Which of 9 crystals of space group R3m has a band gap of 1.44 eV, within 0.06 eV? We calculate the band gap one candidate at a time with rev-vdW-DF2 in VASP. We relax the crystal structures with PBE before these calculations.

For each candidate we already know the mean atomic mass, as listed below.

| candidate | mean atomic mass (u) |
|---|---|
| TaGaC2 | 68.67 |
| Al4BiSbAs2 | 73.56 |
| Zn2SeS | 60.45 |
| RbK3SeO4 | 38.41 |
| HfCrCN | 64.13 |
| Al5As4P | 46.56 |
| SiGe2Sn | 73.01 |
| RbK3Te4Se | 88.01 |
| In2CS | 68.43 |

For crystals of space group R3m, earlier results link a higher mean atomic mass to a smaller band gap in most cases, and we pick candidates accordingly.

The first candidate is Zn2SeS, and its band gap comes out as 1.24 eV. The result is too low. Next comes Al5As4P, whose mean atomic mass is lower at 46.56 u, and it yields 1.41 eV. The search ends with Al5As4P, which gives 1.41 eV.